# Finding the biaxial strain in its plane that gives ZnSnSe2 (single layer) a chosen film height

We want to know at which biaxial strain in its plane the film height of ZnSnSe2 (single layer) comes to 4.66 Å, allowing a deviation of 0.01 Å. Calculations with PBEsol in GPAW 26.7.0 give the answer. You may choose only among 0, +1.2, +2.4 and +3.6 %, since no other settings can be run.

The search begins with a run at 0 %, which gives 4.85 Å. The first run used a setting at one end of the range, and its value came out too high. Only settings on one side remain, so the next run uses +1.2 %. It gives 4.79 Å. Following a straight line through the last two points, the target should lie near +3.8 %. So the next run is at +3.6 %, the closest setting, and gives 4.66 Å. This meets the tolerance, and the search finishes.